Search for a wanted mean nearest-neighbour distance among crystals that contain cobalt

We look for a crystal with a mean nearest-neighbour distance of 2.4778 Å, within 0.0100 Å, among 10 crystals that contain cobalt. Candidates are calculated one at a time with PBE, using GPAW.

Each candidate's mean atomic mass is already available and is shown in the table below.

| candidate | mean atomic mass (u) |
|---|---|
| ZnCo3N (Pm-3m) | 51.24 |
| VCoCu (I4mm) | 57.81 |
| CoAgSi2 (Pmn2_1) | 55.74 |
| CoNiSi2Ge2 (P4mm) | 53.18 |
| Co2Pd (CdI2 type) | 74.76 |
| In4CoAu (R-3m) | 119.20 |
| CoSn (P6/mmm) | 88.82 |
| Al3CoCu (P3m1) | 40.69 |
| NbCo2NiSi2 (Pmn2_1) | 54.27 |
| AlCoCu2 (P2/m) | 53.25 |

Earlier results for crystals that contain cobalt show that those with a higher mean atomic mass mostly have a larger mean nearest-neighbour distance. This guides the choice of candidates.

1. First, CoAgSi2 is calculated, giving 2.3532 Å.
2. This is too low, so the next candidate has a higher mean atomic mass: Co2Pd, whose mean atomic mass is 74.76 u. It gives 2.5019 Å.
3. This is too high, so the next candidate has a lower mean atomic mass: VCoCu, whose mean atomic mass is 57.81 u. It gives 2.4753 Å.

This is the crystal the search was looking for.